Using PBEsol in GPAW, we search for the biaxial strain in the (0001) plane at which FeCu5Se6 (P3m1) has a maximum atomic spin moment of 0.032 μB, to within 0.100 μB. Calculations are available only at -3, 0, +1.5 and +3 %.

At +1.5 %, the first calculation yields 2.273 μB.

This is above the target, and a single run does not show which way to move, so a second run is made at 0 %. It gives 1.550 μB.

A straight line through the last two runs reaches the target at about -3.1 %. The nearest available setting, -3 %, gives 0.000 μB.

This value falls within the tolerance, and no further runs are needed.